# The longitudinal speed of sound of crystals of two elements and the search for a target value

The question was which of 11 crystals of two elements would reach a longitudinal speed of sound of 4.2 km/s, to within 0.2 km/s. To answer it, the longitudinal speed of sound was calculated for one candidate after another with MACE-MPA-0, using MACE. For each candidate, the mean nearest-neighbour distance was known from earlier calculations. The values were as follows.

| candidate | structure | mean nearest-neighbour distance (Å) |
|---|---|---|
| MoSi2 | P6_222 | 2.5449 |
| TaRu3 | Cu3Au type | 2.7706 |
| PdPt | P4/mmm | 2.7774 |
| CoCu | P4/nmm | 2.4727 |
| YSb | rock salt | 3.1096 |
| PdS | P4_2/mmc | 2.3557 |
| Rh2P | antifluorite | 2.3911 |
| Co2Cu | P-3m1 | 2.4808 |
| AuPt3 | Cu3Au type | 2.8356 |
| HfO2 | Pa-3 | 2.1109 |
| BP | zinc blende | 1.9609 |

For crystals of two elements, earlier results had shown that a larger mean nearest-neighbour distance mostly went with a lower longitudinal speed of sound. The next candidate was chosen with this in mind. The first candidate was HfO2, with a calculated longitudinal speed of sound of 6.1 km/s. The value was too high. The next candidate therefore had a larger mean nearest-neighbour distance: CoCu, with 2.4727 Å, which gave 5.1 km/s. A linear estimate based on the last two results gave a mean nearest-neighbour distance of about 2.7983 Å. The closest remaining candidate, PdPt at 2.7774 Å, gave 4.2 km/s. This matched the target of 4.2 km/s, and the search was stopped.